For MgZnO2 (P-6m2), we are looking for the share of O replaced by Se that gives a lattice parameter a of 4.207 Å within 0.020 Å. Each run is a PBEsol+D3 calculation in SIESTA 5.4.2. We can carry out the calculations at 0, 16.7, 66.7, 83.3 and 100 %, and at no other settings.

The first run, at 100 %, gives 4.363 Å. A value that is too high from the very end of the range narrows things down to one side. Our next run therefore used 66.7 %, and it returned 4.146 Å. Following a straight line through the last two runs, the target should be near 76 %. At 83.3 %, the nearest setting available, we get 4.205 Å. That result falls inside the tolerance, which completes the search.

For reference, the full set of runs follows in the order they were carried out.

\begin{tabular}{lr}
\hline
share replaced (\%) & a (Å) \\
\hline
100 & 4.363 \\
66.7 & 4.146 \\
83.3 & 4.205 \\
\hline
\end{tabular}